The question is which of 14 crystals that contain scandium has a density of 3.2 g/cm³, within 0.1 g/cm³. To answer it, the density is calculated with PBE+D3(BJ) in VASP 6.6.1, one candidate after the other. The table below lists the mean atomic mass of each candidate, which is already known.

```
candidate           mean atomic mass (u)
ScTaTe2O2 (P3m1)                    85.5
LuScBr2O2 (P4mm)                    68.6
LuScCl2O2 (P4mm)                    53.8
Sc4Bi2Te8Se (Cm)                   113.2
ScAgBr4 (R-3m)                      78.7
Sc2Sb2Te5Se (Pm)                   105.0
Sc2TeSe2 (R3m)                      75.1
ScAsTe2Se2 (P-6m2)                  88.8
Sc2Br3Cl3 (R3)                      54.5
Sc2Sb2Te3Se3 (Pm)                   95.3
ScIn2SbP2 (P-6m2)                   76.4
Sc2Te2Se (R3m)                      84.8
ScB2Sb3 (P-6m2)                     72.0
Sc2Te2ICl (P3m1)                    84.6
```

Earlier results for crystals that contain scandium show that those with a higher mean atomic mass mostly have a higher density. This guides the choice of candidates.

1. For Sc2Sb2Te5Se, the first candidate, the calculated density is 6.0 g/cm³.
2. To bring the value down, the search moves to a lower mean atomic mass. With 54.5 u, Sc2Br3Cl3 is chosen, and it gives 3.2 g/cm³.

This crystal is the one that was looked for, and the search ends here.